# Finding the biaxial strain in the (110) plane that gives ZnCd6S7 (I-4m2) its target mean nearest-neighbour distance

This part of the work searches over biaxial strain in the (110) plane for ZnCd6S7 (I-4m2) until its mean nearest-neighbour distance matches 2.493 Å to within 0.001 Å, using PET-OMat-S+D3(BJ) calculations in UPET 0.3.1. For now, the set of settings we can run is limited to -3, -2, -1 and 0 %.

At -2 %, the starting point, the result is 2.489 Å. Our current value is too low, and stretching a crystal usually moves its atoms apart. That tells us which side to search, so the next setting was 0 %, giving 2.498 Å. A linear estimate from the last two runs points to about -1.1 %. The nearest available setting is -1 %, and it gives 2.493 Å. The target is reached at -1 %, with a result of 2.493 Å. In all, the search needed three runs.

For reference, the full set of runs follows in the order they were carried out.

| strain (%) | mean nearest-neighbour distance (Å) |
|---|---|
| -2 | 2.489 |
| 0 | 2.498 |
| -1 | 2.493 |